**Search for a target formation energy among crystals that contain vanadium**

Out of 16 crystals that contain vanadium, the search looks for one with a formation energy of -0.63 eV/atom ± 0.10 eV/atom. Each candidate is calculated in turn with r2SCAN in VASP.

Values of mean nearest-neighbour distance from earlier calculations are available for all candidates and are shown here.

```
candidate                 mean nearest-neighbour distance (Å)
ZrTi2VSi4 (Pmmm)                                       2.5805
YVO4 (I4_1/amd)                                        1.8129
TiVO3 (cubic perovskite)                               2.0638
VFeP (half-Heusler)                                    2.2972
NbVCN (P3m1)                                           2.1163
ZrVMnOs (F-43m)                                        2.6762
V4AsC2Cl (P-6m2)                                       2.1828
Nb3V2N5 (Cm)                                           2.1393
Nb3VC2N2 (R3m)                                         2.1699
ZrVF6 (Fm-3m)                                          2.0230
VMoC2 (R-3m)                                           2.1125
ScHfVW2Mo (Cm)                                         2.7920
VSi4C5 (R3m)                                           1.8904
TaVO5 (P-1)                                            1.7994
LiV4BiO12 (P-1)                                        1.7805
V3Ge4Sn (P-43m)                                        2.4782
```

The choice of candidate is guided by earlier results for crystals that contain vanadium: where the mean nearest-neighbour distance is larger, the formation energy is mostly higher as well.

1. The first candidate is ScHfVW2Mo, with a formation energy of -0.03 eV/atom.
2. The value is above the target. Next comes a crystal with a smaller mean nearest-neighbour distance: ZrVMnOs, at 2.6762 Å. Its result is -0.19 eV/atom.
3. On a straight line through the last two points, the target corresponds to a mean nearest-neighbour distance of approximately 2.3578 Å. The nearest remaining crystal, VFeP (2.2972 Å), gives -0.65 eV/atom.

The search therefore ends with this crystal, having required three runs in total.